A prescribed change in volume per atom for Mn2SeS (P-6m2) and the pressure required to reach it

The following question is considered: at which pressure is a change in volume per atom of -15.9 % obtained for Mn2SeS (P-6m2), within 1.0 %? It is answered by calculations with PBEsol in Quantum ESPRESSO. The settings open to calculation are restricted to 5, 10, 15 and 20 GPa.

The starting point is 5 GPa, for which -12.6 % is found.
A value that is too high was obtained in the first run, which used the end point of the range of settings. The remaining settings all lie on one side of it, and 15 GPa is taken next. It gives -21.3 %.
If the last two runs are joined by a straight line, the target is reached at about 8.8 GPa. The nearest setting that can be used is 10 GPa, where the value is -18.1 %.
The target of -15.9 % lies between the results for the neighbouring settings 5 GPa and 10 GPa, but neither result falls within the tolerance. The closest is obtained at 10 GPa, with -18.1 %. A linear interpolation between the two results reaches the target at about 8.0 GPa.